This search aims to find the biaxial strain in the (110) plane at which Ba3Mo2O7 (I4/mmm) attains a volume per atom of 14.14 Å³, to within 0.03 Å³, using PBEsol calculations in Quantum ESPRESSO. Runs were possible at -3, -2, -1 and 0 % and at no other settings, which limits the question to these points.

The first run, at 0 %, gives 14.31 Å³.

The value so far was too high. Because stretching a crystal usually gives it more volume, the next run used -2 %, which gave 13.97 Å³.

A straight line through the last two runs reaches the target at about -1.0 %. The nearest available setting is -1 %, which gives 14.14 Å³.

That is close enough to the target of 14.14 Å³, and the search is complete after three runs.